This part looks for the strain along [1-100] under uniaxial stress that gives Sn2PbS3 (P-3m1) a volume per atom of 24.176 Å³, within 0.010 Å³. All runs use PBEsol in GPAW. Calculations are only available at the following settings: -2.25, -1.5, -0.75 and 0 %.

The first run, at 0 %, gives 24.236 Å³. So far the result is too high. We know that stretching a crystal usually gives it more volume, and that points the search toward -1.5 %. The run with -1.5 % gave 24.107 Å³. The linear estimate from the last two runs is about -0.70 %. The nearest setting we can use is -0.75 %, and it gives 24.173 Å³. With that, the result is within the tolerance and the search is done.